For TlSbO2 (P4mm), which biaxial strain in the (001) plane brings the volume per atom to 18.47 Å³, within 0.02 Å³? We calculate it with PBE+D3(BJ), using Quantum ESPRESSO. The settings we can actually compute are -2.25, -1.5, -0.75 and 0 %, and no others.

The first run, at 0 %, gives 18.68 Å³.

We are too high at the moment. We know that stretching a crystal usually gives it more volume. That points to -0.75 %, which gives 18.58 Å³.

The linear estimate from the last two runs is about -1.57 %. The nearest setting we can use is -1.5 %: 18.46 Å³.

That is within the tolerance, so the search stops here.